Selection from films that contain oxygen by band gap

Which of 13 films that contain oxygen has a band gap of 1.870 eV, within 0.200 eV, is examined here with r2SCAN in the unnamed code, the band gap being calculated for one candidate at a time. The following table lists the candidates together with their mean nearest-neighbour distance, taken from earlier calculations.

| candidate | crystal structure | film | mean nearest-neighbour distance (Å) |
|---|---|---|---|
| KSrCO3F(11-20) | P-6m2 | 7.8 Å | 1.82 |
| SnSiO4(100) | P-42_1m | 6.8 Å | 1.74 |
| V4SeO7(110) | – | 13 Å, Se at the surface | 1.92 |
| TiNbO4(010) | Cmmm | 3.4 Å | 1.94 |
| YNbO4(010) | C2/c | 10.9 Å | 1.93 |
| SrSO3(010) | P2_1/m | 10.5 Å | 1.73 |
| Mg3ZnO4(11-20) | R-3m | 7.5 Å | 2.03 |
| ZrSO(101) | P4/nmm | 9.3 Å | 2.27 |
| Ba2CoAg2Se2O2(100) | I4/mmm | 4.0 Å | 2.35 |
| Li3SbO4(100) | I4/mmm | 10.4 Å | 1.97 |
| Li2GeO3(100) | Cmc2_1 | 14.5 Å | 1.79 |
| MgO(11-20) | wurtzite | 9.9 Å | 1.93 |
| TaCrO4(110) | I4_1md | 7.0 Å | 1.90 |

Earlier results indicate that, within films that contain oxygen, the band gap mostly falls as the mean nearest-neighbour distance rises: those with a larger mean nearest-neighbour distance have a smaller band gap. The search was directed on this basis.

The first candidate is YNbO4(010), for which a band gap of 3.943 eV is obtained. The value is too high, and ZrSO(101), having a larger mean nearest-neighbour distance of 2.27 Å, is therefore examined. It gives 1.662 eV. To raise the result, a crystal with a smaller mean nearest-neighbour distance is selected: Mg3ZnO4(11-20) (2.03 Å). Its calculation yields 1.879 eV. This crystal meets the target within the tolerance and is thus the one being looked for.